Which of 13 crystals with the cubic perovskite structure has a lattice parameter a of 3.79 Å, to within 0.06 Å? The lattice parameter a is obtained candidate by candidate from PET-MAD-S 1.6 calculations in UPET. For each candidate, the mean atomic mass is available in advance:

```
candidate  mean atomic mass (u)
KMgF3                        24
CsCdCl3                      70
ZnTlF3                       65
RbHgBr3                     105
ZnAgF3                       46
NaMgF3                       21
MgSnO3                       38
RbMgF3                       33
CsScCl3                      57
LiPbH3                       43
SrSnO3                       51
BaZrSe3                      93
LiSrH3                       20
```

Earlier results for crystals with the cubic perovskite structure show that those with a higher mean atomic mass mostly have a larger lattice parameter a. This trend guides the choice of candidates.

The initial calculation, for KMgF3, yields 3.98 Å.

This is too high, so a crystal with a lower mean atomic mass is taken next: LiSrH3, whose mean atomic mass is 20 u. It gives 3.80 Å.

With its result inside the tolerance, this crystal is the one sought, and no further candidates are examined.